Calculations with mBJ in VASP 6.6.1 were performed for one candidate at a time, in order to identify among 9 crystals that contain gallium one whose band gap is 8.847 eV, within 0.100 eV. Prior to these calculations, the structures were relaxed with PBEsol.

The following table gives the known mean atomic mass of every candidate.

| candidate | structure | mean atomic mass (u) |
|---|---|---|
| Al2GaSb3 | Imm2 | 81.5 |
| Al2GaF9 | P4/mmm | 24.6 |
| Sc2GaInO6 | P-6m2 | 37.0 |
| YGaCu2O4 | P-3m1 | 43.7 |
| Sr2GaSbO6 | Fm-3m | 46.3 |
| Ga3InSb2As2 | Pm | 89.7 |
| AlGaB2As4 | P-42m | 52.3 |
| GaIn2AsP2 | I-4m2 | 72.7 |
| AlGa4N5 | I-4 | 37.6 |

For crystals that contain gallium, earlier results indicate that the band gap is mostly smaller where the mean atomic mass is higher. This was taken into account when the candidates were chosen. The calculation for AlGa4N5, taken first, gave 3.340 eV. A crystal with a lower mean atomic mass was needed after this low value, and Al2GaF9, at 24.6 u, was calculated, giving 8.910 eV. The result matches the target of 8.847 eV, and the search among the crystals was ended.